At which biaxial strain in the (100) plane does the density of Y2MgGe2 (P4/mbm) reach 5.411 g/cm³, within 0.020 g/cm³? We answer this with PBEsol calculations in VASP. We can only run the calculation at -3, -1.5, 0, +1.5 and +3 %. No other settings are available.

The first setting is 0 %. It gives 5.311 g/cm³. The last run gives a value that is too low. The next setting follows from the fact that stretching a crystal usually lowers its density. It is −1.5 %, and it gives 5.414 g/cm³. This is close enough to 5.411 g/cm³. The search ends after two runs. An interpolation between the runs puts exactly 5.411 g/cm³ at about −1.46 %.